Which of 8 crystals that contain germanium has a maximum zone-centre phonon frequency without LO shift of 483.7 cm⁻¹, within 20.0 cm⁻¹? Calculations in VASP with PBE answer this, one candidate after another. For every candidate, the mean atomic mass is known beforehand. The following table gives it.

```
candidate  structure  mean atomic mass (u)
NbGe2Sn        P-4m2                    89
GeC             R-3m                    42
CoPdSiGe        P4mm                    67
Si5GeC6         P3m1                    24
SiGe            Pmna                    50
SiGeO4          Cmmm                    27
GeO2          P3_121                    35
Si2Ge3Sn3       P3m1                    79
```

For crystals that contain germanium, earlier results link mean atomic mass and maximum zone-centre phonon frequency without LO shift. When the mean atomic mass is higher, the maximum zone-centre phonon frequency without LO shift is mostly lower. This guides the search.

1. GeC is the first candidate. It gives a maximum zone-centre phonon frequency without LO shift of 921.2 cm⁻¹.
2. The value is too high. We therefore choose a crystal with a higher mean atomic mass. That crystal is Si2Ge3Sn3, with 79 u. It gives 363.9 cm⁻¹.
3. Drawing a straight line through the two latest results gives a mean atomic mass of about 71 u. The nearest candidate left is CoPdSiGe, with a mean atomic mass of 67 u. Its result is 338.0 cm⁻¹.
4. The result for CoPdSiGe is further from the target than before. This runs against the rule of thumb. Other factors besides the mean atomic mass play a part. The search continues. Since the result is too low, the next candidate has a lower mean atomic mass. It is SiGe, whose mean atomic mass is 50 u. The calculation gives 477.1 cm⁻¹.

This is within the tolerance of the target. This crystal is the one we were looking for.